At which strain along a shortest lattice vector under uniaxial stress does the minimum direct gap of Al2GaIn3Se6 (single layer) come to 2.41 eV, within 0.01 eV? Runs with HSE06@PBE in GPAW 26.7.0 were made to find out. Before these calculations, the structures had been relaxed with PBE. The set of settings was fixed in advance at 0, +0.75, +1.5 and +2.25 %, so runs could be made at these values only.

At +1.5 %, the first run gave 2.37 eV.

The result fell short of the target, but a single run gave no direction. A second run at +0.75 % gave 2.41 eV.

That met the target of 2.41 eV within the tolerance, so the search stopped.